**The minimum direct gap of ZrHfN2O (Cm) as a function of biaxial strain in the (010) plane**

We search for the biaxial strain in the (010) plane that brings the minimum direct gap of ZrHfN2O (Cm) to 3.163 eV, with a tolerance of 0.008 eV. Each run uses HSE06@PBE in GPAW. The crystal structures were relaxed with r2SCAN before these calculations. The calculations can be set up for the following settings and no others: 0, +1.5, +3 and +4.5 %.

Starting at 0 % gives 3.330 eV. The first result, taken at an end of the range, was too high. This leaves only one direction open. Running with +1.5 % gives 3.265 eV.

Fitting a straight line to the last two results puts the target near +3.9 %. The run at +4.5 %, the nearest setting, gives 3.163 eV. The target is reached at +4.5 %, with 3.163 eV. This took three runs.